We search 10 crystals that contain strontium for one with a Debye temperature of 428.6 K, within 8.0 K, computing candidates one by one with PBE in the unnamed code. The table below lists the mean nearest-neighbour distance for each candidate, as known from earlier calculations.

```
candidate            structure  mean nearest-neighbour distance (Å)
Sr2ZrTiO6                 Amm2                                 2.07
Sr2HfTiO6                 Amm2                                 2.08
Sr3CaHg2Sn2              P-4m2                                 3.44
Sr2GaSbO6               P4/mmm                                 2.12
Sr2HfRuO6                 C2/m                                 2.12
BaSr3Si8                   R32                                 2.70
SrCa2F6                 I4/mmm                                 2.42
SrNbO3        cubic perovskite                                 2.20
BaSrPb2O6               P4/mmm                                 2.33
BaSrCa2N2Cl2               R3m                                 2.66
```

Guiding the search is a trend seen earlier in crystals that contain strontium, whose members with a larger mean nearest-neighbour distance mostly show a lower Debye temperature. First up is Sr3CaHg2Sn2: 204.9 K. Since the result falls short, the next pick has a smaller mean nearest-neighbour distance: SrCa2F6 at 2.42 Å, yielding 423.2 K. With this result, the crystal that was looked for is found after two runs.